At which biaxial strain in the (001) plane does the in-plane stress of MgSiAs2 (I-42d) come to 1.6 GPa, within 0.2 GPa? This is determined from LDA calculations carried out in VASP. The set of settings at which runs are possible is limited to -3, -1.5, +1.5 and +3 %.

The search begins at -3 %, where the value is -2.3 GPa.

The current value is too low. It is known that more stretching needs more tensile stress. The search therefore moves to -1.5 %, which yields -1.1 GPa.

A straight line through the last two runs reaches the target at about +1.9 %. The nearest available setting, +1.5 %, gives 0.9 GPa.

The straight line through the two most recent results meets the target at roughly +2.5 %. At +3 %, the nearest setting that can be used, the calculation gives 1.7 GPa.

This value meets the target of 1.6 GPa within the tolerance, and no further run is needed.